**A wanted mean nearest-neighbour distance for Ge2As2Te5 (P-3m1) by adjusting the pressure**

At which pressure does the mean nearest-neighbour distance of Ge2As2Te5 (P-3m1) reach 2.90 Å, within 0.01 Å? Runs with rev-vdW-DF2 in Quantum ESPRESSO answer this. The choice is limited to 0, 1.5, 3 and 6 GPa, since calculations are possible at these settings and at no others.

First, 0 GPa: the run gives 2.92 Å. It is known that pressure usually brings the atoms closer together. Because the current value is too high, the next run used 3 GPa and obtained 2.88 Å. A straight line through the last two runs reaches the target at about 1.5 GPa. The nearest available setting, 1.5 GPa, gives 2.90 Å. This is within the tolerance. The search is complete after three runs.